Zn3HgS4 (Pm): setting the volume per atom with the pressure

At what pressure does the volume per atom of Zn3HgS4 (Pm) come to 20.76 Å³, within 0.07 Å³? Calculations with PET-MAD-S 1.6+D3(BJ) in UPET answer this. The available settings are limited to 0, 1.5, 3, 4.5 and 6 GPa.

We start at 6 GPa and get 19.31 Å³.

Our current value is too low, and pressure lowers the volume per atom. The search therefore moves to 4.5 GPa, which gives 19.62 Å³.

A straight line through the last two runs reaches the target at about −1.0 GPa. The nearest setting available is 0 GPa, which gives 20.74 Å³.

That is within the tolerance, so the search ends here.

All the runs from this section are collected in the following table, in the order in which they were done.

| pressure (GPa) | volume per atom (Å³) |
|---|---|
| 6 | 19.31 |
| 4.5 | 19.62 |
| 0 | 20.74 |